# Locating a crystal with a given mean nearest-neighbour distance among crystals of space group P2_1

In this exercise, the mean nearest-neighbour distance of 13 crystals of space group P2_1 is calculated one candidate at a time, using PET-OMat-S in UPET, until one comes within 0.0300 Å of 2.3437 Å. The mean atomic mass needs no calculation, as it is known for all candidates. It is shown in the table below.

| candidate | mean atomic mass (u) |
|---|---|
| Mn2AlP | 41.96 |
| CoNiSiGe | 54.59 |
| Pd4Ge2SnPb | 112.11 |
| Al4AgAu2Pt | 100.60 |
| Mn2AlSb | 64.65 |
| FePtGe2 | 99.05 |
| FeNiSi2 | 42.68 |
| Pd4Si3Ge | 72.82 |
| Mn2AlAs | 52.95 |
| Co2SbAsS2 | 63.11 |
| Re2SiGe | 118.28 |
| SiGeN2O | 28.95 |
| WMoO6 | 46.97 |

In earlier results for crystals of space group P2_1, crystals with a higher mean atomic mass have usually had a larger mean nearest-neighbour distance. The search makes use of this trend.

We start with Re2SiGe. Its mean nearest-neighbour distance is calculated to be 2.4396 Å.

To bring the value down, we pick a crystal with a lower mean atomic mass: Pd4Ge2SnPb, at 112.11 u. This gives 2.6067 Å.

This result for Pd4Ge2SnPb goes against the rule of thumb, moving away from the target. The mean atomic mass is evidently not the only factor, so the search goes on. To bring the value down, we pick a crystal with a lower mean atomic mass: FePtGe2, at 99.05 u. This gives 2.4082 Å.

The result is above the target, so we move to a crystal with a lower mean atomic mass. We choose Pd4Si3Ge (72.82 u), which gives 2.4611 Å.

Contrary to the rule of thumb, Pd4Si3Ge takes us further from the target. Clearly the mean atomic mass does not decide everything, but we carry on. To bring the value down, we pick a crystal with a lower mean atomic mass: Co2SbAsS2, at 63.11 u. This gives 2.3372 Å.

This crystal meets the requirement, so no further candidates need to be checked.